Searching over the biaxial strain in the (010) plane for a wanted minimum direct gap of Zn2Sn2AsP3 (C2)

The minimum direct gap of Zn2Sn2AsP3 (C2) depends on the biaxial strain in the (010) plane. We look for the biaxial strain in the (010) plane that gives 0.490 eV, within 0.009 eV. For this we run PBEsol calculations in Quantum ESPRESSO 7.5. The calculations can be done only at -1, 0, +1 and +2 %.

The first run is at 0 %. It gives 0.558 eV. Too high so far. A single run cannot show the direction. We therefore try -1 %, which gives 0.571 eV. The last step went the wrong way. So the next run is at +1 %, on the other side. It gives 0.486 eV. The value lies within the tolerance. We stop after three runs.